**Density of Pb2SbBr (P3m1) as a function of biaxial strain in the (0001) plane**

The aim is to find the biaxial strain in the (0001) plane for which Pb2SbBr (P3m1) has a density of 6.45 g/cm³, with a tolerance of 0.01 g/cm³. Each run is a calculation with PBE in Quantum ESPRESSO 7.5. Results can be looked up for the settings -0.75, 0, +0.75 and +1.5 %, but not for any intermediate setting.

The first run, at 0 %, gives 6.48 g/cm³. At this point the result is too high. It is known that stretching a crystal usually lowers its density. The search therefore continues with +1.5 %, and the value becomes 6.42 g/cm³. A straight line through the last two runs reaches the target at about +0.75 %. The nearest setting available is +0.75 %, which gives 6.45 g/cm³. With this result the target of 6.45 g/cm³ is met, and the search ends.